### Finding the biaxial strain in the (001) plane that gives HfSiC2 (P-4m2) a target elastic constant C13

Problem: find the biaxial strain in the (001) plane for which the elastic constant C13 of HfSiC2 (P-4m2) is 130.8 GPa, within 0.7 GPa. Method: calculations with PBEsol, carried out in Quantum ESPRESSO 7.5. Runs are possible at -2, -1, 0, +1 and +2 % and at no other setting.

Starting at -1 %, we obtain 134.0 GPa. Too high so far. To learn which way the value moves, we make a second run at +1 %, which gives 128.1 GPa. From a straight line through the two latest points, the target should be near +0.1 %. At 0 %, the nearest possible setting, we get 130.4 GPa. That result is close enough to 130.8 GPa, and the search stops after three runs.